The 12 candidates are crystals that contain iodine, and the aim is a formation energy of -0.31 eV/atom within 0.05 eV/atom. Calculations use LDA in SIESTA, one candidate per run. Values of volume per atom from earlier calculations are given for each candidate in the table below.

\begin{tabular}{lr}
\hline
candidate & volume per atom (Å³) \\
\hline
Na4H3I (Pm-3m) & 21.14 \\
Cu5AuI6 (P3m1) & 26.92 \\
LiInI4 (P-3m1) & 30.95 \\
Ca2PI (P3m1) & 30.65 \\
MgScSe2I (I-4m2) & 28.03 \\
NaTlI2 (P4/mmm) & 32.16 \\
TlAgI2 (P4/mmm) & 29.12 \\
MgScTe2I (I-4m2) & 32.48 \\
InAuI4 (P-3m1) & 32.07 \\
CuI (zinc blende) & 25.98 \\
CuI (rock salt) & 21.65 \\
CuIrAs2I2 (P2\_1/c) & 20.75 \\
\hline
\end{tabular}

Among crystals that contain iodine, a larger volume per atom has mostly gone with a lower formation energy in earlier results. The choice is guided by this. The first candidate is Ca2PI, with a formation energy of -1.60 eV/atom. The value lies below the target. A smaller volume per atom is therefore sought, and CuIrAs2I2, at 20.75 Å³, gives -0.12 eV/atom. From a straight line through the two latest results, a volume per atom of about 22.02 Å³ is expected to meet the target. CuI (rock salt), with 21.65 Å³, is nearest among the remaining ones. Result: -0.20 eV/atom. Too high. Next comes CuI (zinc blende), whose volume per atom is larger (25.98 Å³). Result: -0.33 eV/atom. The crystal sought has been found.